### Locating a crystal with a chosen surface energy among films that contain lutetium

We searched 13 films that contain lutetium for a surface energy of 1.95 J/m² (within 0.04 J/m²). The surface energy of each candidate was computed in turn with SevenNet-l3i5 in SevenNet.

Each candidate's mean nearest-neighbour distance is already available from earlier calculations, and we list these values here.

| candidate | crystal structure | film | mean nearest-neighbour distance (Å) |
|---|---|---|---|
| La3LuO6(010) | Cm | 3.8 Å | 2.21 |
| LuOF(0001) | R-3m | 6.2 Å | 2.25 |
| Lu2O3(0001) | P-3m1 | 5.6 Å | 2.23 |
| LuNbO4(001) | P2/c | 5.2 Å | 1.94 |
| Li2LuIn(110) | Heusler | 4.8 Å | 2.97 |
| Lu4Zn2CuIr(10-10) | R-3m | 5.5 Å | 2.74 |
| LuS(001) | rock salt | 10.6 Å | 2.63 |
| LaLuY2O6(11-20) | P3m1 | 3.7 Å | 2.15 |
| LuN(001) | rock salt | 11.8 Å | 2.33 |
| LuInO3(10-11) | R-3 | 9.2 Å | 2.11 |
| LuNi2B2C(100) | I4/mmm | 5.2 Å | 1.82 |
| LuTaO4(010) | C2/c | 10.9 Å | 1.94 |
| LaLuO3(11-20) | P3m1 | 3.8 Å | 2.15 |

In earlier results for films that contain lutetium, candidates with a larger mean nearest-neighbour distance mostly had a lower surface energy, so we let the mean nearest-neighbour distance steer the search.

We begin with Lu2O3(0001), whose surface energy comes out at 0.76 J/m². To bring the result up, we pick a crystal with a smaller mean nearest-neighbour distance, namely LuNi2B2C(100) (1.82 Å), and obtain 1.93 J/m². This meets the target of 1.95 J/m² within the tolerance, so the search ends with this crystal.